At which pressure does the minimum direct gap of NaInCl4 (R-3m) come to 2.333 eV, within 0.020 eV? This is determined by calculations with LDA in GPAW. The geometries were taken from a previous relaxation with PBEsol. Calculations are restricted to the settings 0, 1.5, 3 and 4.5 GPa.

At 4.5 GPa, the first calculation yields 2.530 eV.
Setting 1.5 GPa was chosen next. The first run, at the end of the available range, had given a value above the target, which leaves only settings on one side. The run with 1.5 GPa gives 2.334 eV.
This is within tolerance of the target, and the search ends.